## HfS2 (CdI2 type): locating the uniaxial strain along x that yields a chosen volume per atom

This entry records a search for the uniaxial strain along x at which HfS2 (CdI2 type) has a volume per atom of 21.56 Å³, to within 0.04 Å³. All runs use PBE+D3(BJ) in the unnamed code. It should be recorded that runs were possible at -3, -2.5, -2, -1.5, -1, -0.5, 0, +0.5, +1 and +2 % and at no other settings.

The series began at 0 %, with a result of 21.65 Å³. Given that stretching a crystal usually gives it more volume, a value that is too high indicates on which side the next setting should lie. Accordingly, -0.5 % was chosen and gave 21.54 Å³. The target is thus met within the tolerance, and the search concludes.